The aim is to find the share of Pt replaced by Pd at which the density of Pt2Mo (Immm) reaches 12.696 g/cm³, to within 0.300 g/cm³. This is answered with PBEsol calculations in GPAW. The set of permitted settings is limited to 0, 37.5, 62.5, 87.5 and 100 %, and any run must use one of these.

Run one is made at 0 % and gives 18.101 g/cm³.

Next is 62.5 %, which gives 14.169 g/cm³. It was chosen because the first run, at an extreme of the range, gave a value above the target, so only one side of the range was left to search.

The last two points, joined by a straight line, meet the target at around 86 %. Taking the nearest available setting, 87.5 %, the result is 12.562 g/cm³.

The target is reached to within tolerance, and the search ends.